Calculations with PBE, performed in VASP, are used to determine the thickness of a film with (001) faces at which PbF2 (Pnma) attains an electron affinity of 2.150 eV, to within 0.010 eV. The set of settings at which calculations were possible is limited to 3.9, 7.8, 11.7 and 15.7 Å.

The search begins at 3.9 Å, where the value obtained is 2.412 eV.

A value that is too high at an extreme setting leaves only one direction open. Accordingly, 11.7 Å was examined next, and it gave 2.149 eV.

The target is thus reached within the tolerance, and the search ends here.